# Tuning the mean nearest-neighbour distance of SrHfNi4Si4 (C2/m) by biaxial strain in the (010) plane

The biaxial strain in the (010) plane required for SrHfNi4Si4 (C2/m) to have a mean nearest-neighbour distance of 2.394 Å, within a tolerance of 0.003 Å, is found through a series of PBEsol calculations in VASP. Calculations are available only at the settings -3, -1.5, 0, +1.5 and +3 %.

The search begins at 0 %, where the result is 2.384 Å. It is known that stretching a crystal usually moves its atoms apart. As the result so far is too low, the search moves to +1.5 %, where the value is 2.396 Å. The target of 2.394 Å is thereby met within the tolerance, and the search ends after two runs.